Strain along [010] under uniaxial stress as a control parameter for the mean nearest-neighbour distance of Ba2GePbF12 (C2/m)

For Ba2GePbF12 (C2/m), the strain along [010] under uniaxial stress is varied until the mean nearest-neighbour distance comes within 0.001 Å of 2.032 Å, with each setting calculated in UPET at the PET-MAD-S 1.6 level. Calculations can be performed only at -4.5, -3, -1.5 and 0 %.

The search is started at 0 %, where 2.042 Å is found.

The value obtained so far is too high. Since stretching a crystal usually moves its atoms apart, the next run is made with -3 %, which gives 2.032 Å.

The target is thereby met within the tolerance, so no further runs are made.